Which of 8 crystals of space group R-3m that contain chlorine has a band gap of 1.60 eV, within 0.08 eV? We calculate the band gap with PBE in CP2K 2026.2, one candidate after another. A relaxation with PBEsol provides the crystal structures used here. Each candidate comes with a known mean atomic mass, collected in the table below.

| candidate | mean atomic mass (u) |
|---|---|
| Cs4MnAs2Cl12 | 61 |
| CsMnCl3 | 59 |
| LiAgCl2 | 46 |
| NaAgCl2 | 50 |
| AgAuCl2 | 94 |
| Li2HCl | 13 |
| InAgCl2 | 73 |
| Na4TlBrCl4 | 52 |

Among crystals of space group R-3m that contain chlorine, a higher mean atomic mass mostly goes with a smaller band gap, according to earlier results. The search uses this to pick the next candidate.

We begin with NaAgCl2, which gives 2.53 eV.

We continue with Cs4MnAs2Cl12, whose mean atomic mass is higher at 61 u, because the last result is too high. This yields 1.81 eV.

Since the result is too high, the next candidate has a higher mean atomic mass. We choose InAgCl2 (73 u) and obtain 1.55 eV.

This crystal meets the target of 1.60 eV, and the search stops.